## Reaching a set mean nearest-neighbour distance in Mg4Si2GeSnO12 (P1) by changing the biaxial strain in the (100) plane

For Mg4Si2GeSnO12 (P1), which biaxial strain in the (100) plane brings the mean nearest-neighbour distance to 1.7772 Å, within 0.0005 Å? We calculate it with PBEsol, using VASP. The available runs are at -1, 0, +1 and +2 % only.

We start at 0 % and get 1.7737 Å. The value so far is too low. Since stretching a crystal usually moves its atoms apart, the next setting to try is +1 %, and it gives 1.7770 Å. This is close enough to 1.7772 Å, within the tolerance. The search ends after two runs.